Target: a volume per atom of 11.148 Å³ ± 0.030 Å³ for ZrHfN2 (P-6m2). Setting varied: biaxial strain in the (0001) plane. Method: PBEsol in VASP. Runs are available only at -3.6, -2.4, -1.2 and 0 %.

Run 1 at 0 %: 11.567 Å³. The current value is too high, and stretching a crystal usually gives it more volume. This points to −1.2 % as the next setting. It gives 11.361 Å³. A straight line through the last two runs reaches the target at about −2.4 %. The nearest available setting, −2.4 %, gives 11.166 Å³. The value falls inside the tolerance, and the search ends here.